The aim was to find the biaxial strain in the (0001) plane at which the density of WMoSe2S2 (P3m1) reached 6.953 g/cm³, within 0.020 g/cm³. This was determined by calculations with r2SCAN+rVV10 in the unnamed plane-wave code. The calculations were restricted to -2, -1, 0, +1 and +2 %, and no other settings were available.

The search began at 0 %, where the result was 7.186 g/cm³.

The current value was too high, and because stretching a crystal usually lowers its density, the search turned to the side this implied. At +1 % the result was 7.075 g/cm³.

The last two results, joined by a straight line, pointed to roughly +2.1 %. Since +2 % was the nearest available setting, the run was made there, giving 6.966 g/cm³.

The target was reached at +2 %, with a value of 6.966 g/cm³. The search had taken three runs.